### Density of ZrTi4N5 (C2/m) as a function of strain along [010] under uniaxial stress

Calculations with PBEsol in the unnamed code are used to find the strain along [010] under uniaxial stress that gives ZrTi4N5 (C2/m) a density of 5.990 g/cm³, with a tolerance of 0.005 g/cm³. Runs are available at -3, -2, -1 and 0 % and at no intermediate or further settings.

At -3 %, the first calculation gives 6.048 g/cm³. Because stretching a crystal usually lowers its density, a value that is too high indicates which side to search. The next setting was -1 %, and the result was 5.987 g/cm³. This is sufficiently close to the target of 5.990 g/cm³, so the search ends after two runs.